## Finding the pressure that gives Hf3TiO8 (P2/m) a chosen minimum direct gap

Using VASP 6.6.1 with r2SCAN, we search for the pressure giving Hf3TiO8 (P2/m) a minimum direct gap of 2.844 eV, within 0.005 eV. We can run at 0, 1.5, 3 and 6 GPa only.

We start at 0 GPa and obtain 2.795 eV. Starting from an extreme setting left just one direction open once the first value proved too low. Next in line is 1.5 GPa, which yields 2.820 eV. From a straight line through the two latest results, the target should lie near 2.9 GPa. The closest setting, 3 GPa, gives 2.845 eV. This lies within the tolerance of the target, so the search ends after three runs.